BaO (NiAs type), volume per atom. Want 20.77 Å³, within 0.01 Å³. Will scan strain along [1-100] under uniaxial stress. Rigid-ion Morse calculations in LAMMPS. Settings are limited to -2.4, -1.6, -0.8 and 0 %. Other values cannot be run.

At 0 % the value is 20.89 Å³. -1.6 % is next, because stretching a crystal usually gives it more volume and the value so far is too high. It gives 20.77 Å³. This meets the target of 20.77 Å³. Done after two runs.